At what share of Cs replaced by Rb does the density of CsI (CsCl type) reach 4.18 g/cm³, within 0.02 g/cm³? Calculations with r2SCAN+D3(BJ) in VASP 6.6.1 are used to answer this. Calculations are available only at 0, 33.3, 66.7 and 100 %.

At 33.3 %, the first run yields 4.41 g/cm³. The result is too high. With only one point the direction is unknown, so the next run is at 0 %, giving 4.53 g/cm³.

A straight line through the two latest runs meets the target at roughly 97 %. The next run is therefore at 100 %, the nearest available setting, giving 4.18 g/cm³. This meets the target of 4.18 g/cm³ within the tolerance, and no further runs are needed.